### Searching crystals with the Heusler structure for a wanted maximum zone-centre phonon frequency without LO shift

Using PBEsol in GPAW 26.7.0, we calculate the maximum zone-centre phonon frequency without LO shift of 16 crystals with the Heusler structure one by one until we find a maximum zone-centre phonon frequency without LO shift of 144 cm⁻¹ within 9 cm⁻¹. Previous calculations have already given the mean nearest-neighbour distance of all candidates, summarised below.

```
candidate  mean nearest-neighbour distance (Å)
KAg2Sb                                   3.081
SrCdHg2                                  3.195
AgPd2Bi                                  2.842
LiLuCu2                                  2.764
Cd2AgAu                                  2.865
Li2AlAg                                  2.687
Al2CoPt                                  2.565
VAlOs2                                   2.590
LiGa2Pt                                  2.643
LiPd2Sn                                  2.710
AgPd2Ru                                  2.699
Al2CoRu                                  2.522
KNa2Sb                                   3.323
KNa2As                                   3.173
NaLi2As                                  2.772
MnAlCu2                                  2.537
```

Earlier results for crystals with the Heusler structure show that those with a larger mean nearest-neighbour distance mostly have a lower maximum zone-centre phonon frequency without LO shift. We use this to decide which candidate to try next. The first calculation, for MnAlCu2, gives 290 cm⁻¹. That is too high, so the next candidate has a larger mean nearest-neighbour distance: Cd2AgAu, with 2.865 Å. It gives 133 cm⁻¹. From the last two results, a linear estimate gives a mean nearest-neighbour distance of about 2.842 Å. Among the crystals not yet calculated, AgPd2Bi is closest with 2.842 Å. Its result is 144 cm⁻¹. That makes it the crystal we set out to find.